## Searching crystals that contain nitrogen for a chosen minimum direct gap

Which of 8 crystals that contain nitrogen has a minimum direct gap of 0.89 eV, within 0.05 eV? To find out, we calculate the minimum direct gap with r2SCAN+rVV10 in VASP 6.6.1, one candidate at a time. The structures themselves were not relaxed in these calculations. That step had been done earlier with rev-vdW-DF2. The table below gives the mean atomic mass, which is known for all candidates:

```
candidate         mean atomic mass (u)
YAlBN3 (P3m1)                    28.12
AlBN2 (Pmmn)                     16.45
AlIn3B2N6 (Amm2)                 39.76
AlInBN3 (P3m1)                   32.44
InAlN2 (Pmma)                    42.45
AlInBN3 (Cmcm)                   32.44
ScAlB2N4 (P3m1)                  18.70
AuBiNCl (R3m)                   113.85
```

Past results for crystals that contain nitrogen point the way, since a higher mean atomic mass in these crystals has mostly come with a smaller minimum direct gap.

1. Our first calculation, for ScAlB2N4, gives 1.60 eV.
2. That is too high, so the next pick has a higher mean atomic mass: AlInBN3 (Cmcm), at 32.44 u. It gives 1.56 eV.
3. The result is above the target, so we turn to a crystal with a higher mean atomic mass, namely InAlN2 (42.45 u), which gives 0.97 eV.
4. The value lies above the target. A crystal with a higher mean atomic mass should help, so AuBiNCl (113.85 u) is next, giving 0.74 eV.

The trail ends here without a match. The pattern in the data points to a mean atomic mass somewhere between 42.45 u and 113.85 u, but no candidate that is still untested lies in that range. Of the crystals we did try, InAlN2 came nearest, with 0.97 eV.